### Finding the biaxial strain in the (001) plane that gives Hf2CN (C2) a chosen volume per atom

The target is a volume per atom of 12.18 Å³ for Hf2CN (C2), within 0.02 Å³, and the variable to adjust is the biaxial strain in the (001) plane. Each run was a calculation with PBE in Quantum ESPRESSO. The calculations were limited to the settings 0, +0.75, +1.5 and +2.25 %. Any answer therefore refers to one of these values rather than to a point in between.

I started at +0.75 %, which gives 12.30 Å³. It is known that stretching a crystal usually gives it more volume. As the result up to this point was too high, this pointed towards 0 %, which gave 12.17 Å³. This lies close enough to the target of 12.18 Å³, and the search was therefore stopped after two runs.